## Which of the crystals that contain aluminium has the elastic constant C11 we want?

The task is to find, among 14 crystals that contain aluminium, a crystal whose elastic constant C11 is 129.7 GPa within 10.0 GPa. I run AM05 in SIESTA for one candidate after another.

Earlier calculations give the volume per atom for each candidate, as listed here.

| candidate | volume per atom (Å³) |
|---|---|
| AlGaIn2As4 (P-42m) | 25.97 |
| LiAl (Fd-3m) | 15.84 |
| GaAlSb2 (P-4m2) | 29.35 |
| ZnAl4Cu (I422) | 15.11 |
| LiAlSn (half-Heusler) | 21.98 |
| LiAl5S8 (F-43m) | 18.01 |
| AlNi (R-3m) | 12.18 |
| YAlN2 (P4/mmm) | 12.00 |
| AlInO3 (R3m) | 11.10 |
| ScAlN2 (P4/mmm) | 9.97 |
| LiAlGe (half-Heusler) | 17.89 |
| AlGaSbAs (P3m1) | 26.07 |
| AlGaIn2Sb4 (P-42m) | 32.30 |
| AlN (wurtzite) | 10.50 |

I choose the candidates using a trend from earlier results: among crystals that contain aluminium, the elastic constant C11 is mostly lower where the volume per atom is larger. My first calculation is for AlN, which gives 376.2 GPa. This is too high, so I take a crystal with a larger volume per atom next: AlGaIn2As4, whose volume per atom is 25.97 Å³. It gives 91.2 GPa. From a linear estimate through the last two results, I expect the target near a volume per atom of 23.88 Å³. The closest remaining candidate is LiAlSn, at 21.98 Å³. It yields 81.0 GPa. Against the rule of thumb, LiAlSn takes me further from the target. The volume per atom alone does not decide the result, and I go on. I need a higher value, so I go to a crystal with a smaller volume per atom. For LiAl5S8, with 18.01 Å³, I get 107.5 GPa. A straight line through the last two results puts the target at a volume per atom of about 14.68 Å³. Of the candidates left, ZnAl4Cu comes nearest (15.11 Å³), and it gives 184.3 GPa. I draw a straight line through the last two points and read off a volume per atom of about 17.17 Å³. Among those left, LiAlGe (17.89 Å³) is nearest, and I get 122.8 GPa. So this crystal is the one I wanted, and I stop here.